Na2HgO2 (I4/mmm): finding the strain along [100] under uniaxial stress that gives the wanted band gap

To find the strain along [100] under uniaxial stress at which the band gap of Na2HgO2 (I4/mmm) comes to 1.616 eV, give or take 0.004 eV, I did a series of rVV10 runs in Quantum ESPRESSO. I used structures that had already been relaxed with PBEsol. I have -1.5, -1, -0.5 and 0 % to choose from when setting up runs, and nothing in between.

First run: −0.5 %, result 1.646 eV. The value is above the target. To see which direction lowers it, I ran 0 % next and got 1.675 eV. From a linear estimate over the last two runs, the target should be near −1.02 %. The nearest setting I can use is −1 %: 1.616 eV. Done: −1 % gives 1.616 eV, which is within tolerance, after three runs in total.